The candidates are 10 crystals of space group Pm-3m that contain nitrogen. The goal is a shear modulus of 145.54 GPa, within 6.00 GPa. We calculate the shear modulus of one candidate after another, with r2SCAN in the unnamed code.

Each candidate has a known formation energy from earlier calculations. See the table.

```
candidate  formation energy (eV/atom)
YGa3N4                        −0.3537
Nb4CN3                        −1.0080
La3AlN                        −0.8910
Sc3InN4                       −1.5845
Ti4C3N                        −1.3097
YAl3N4                        −1.0859
Zr4CN3                        −1.7586
Sc3TiN4                       −2.1180
Ca3GeN                        −0.8636
Sc3AgN                        −1.0071
```

The rule for crystals of space group Pm-3m that contain nitrogen is simple. A higher formation energy mostly comes with a lower shear modulus. So formation energy guides the search.

The first candidate is YGa3N4. Its shear modulus comes out as 119.19 GPa.

This is too low, so we need a lower formation energy. Ca3GeN has −0.8636 eV/atom. Its result is 40.47 GPa.

The rule of thumb did not hold for Ca3GeN. Its result moved away from the target. The formation energy is not all that counts. The search goes on. To raise the result, the search moves to a lower formation energy: Sc3InN4, with −1.5845 eV/atom, gives 144.41 GPa.

This crystal matches the target. The search ends.